The search covers 9 crystals that contain niobium. Goal: a transverse speed of sound of 5.5 km/s, within 0.1 km/s. Each candidate is run separately with PBEsol in CP2K 2026.2. Earlier calculations give the volume per atom of each candidate:

```
candidate          structure  volume per atom (Å³)
TiNbAl2               P4/mmm                 16.28
BaNbO3      cubic perovskite                 13.81
NbSiAs                P4/nmm                 16.15
La2NbCrGe6             P-3m1                 19.78
NbPt3             Cu3Au type                 15.46
NbFeSb          half-Heusler                 17.43
NbN                   I4_1md                 10.83
NbAl                    Cmmm                 16.51
Ba2ZrNbO6              Fm-3m                 14.34
```

The choice rests on earlier results for crystals that contain niobium. There, the transverse speed of sound is mostly lower where the volume per atom is larger.

NbFeSb comes first, with a transverse speed of sound of 3.1 km/s.

To bring the value up, the next candidate has a smaller volume per atom: NbN (10.83 Å³). It returns 5.4 km/s.

With this result, the crystal sought is identified.